For GaInAsP (R3m), we are looking for the biaxial strain in the (0001) plane that gives a density of 4.88 g/cm³ within 0.01 g/cm³. Each run is a PBE calculation in VASP. Only -2, -1, 0, +1 and +2 % are open to us as settings for the runs.

The first run, at 0 %, gives 4.80 g/cm³. So far the result is too low. Since stretching a crystal usually lowers its density, we moved to -1 % next, and that gave 4.88 g/cm³. This meets the target of 4.88 g/cm³ within the tolerance, and the search is finished.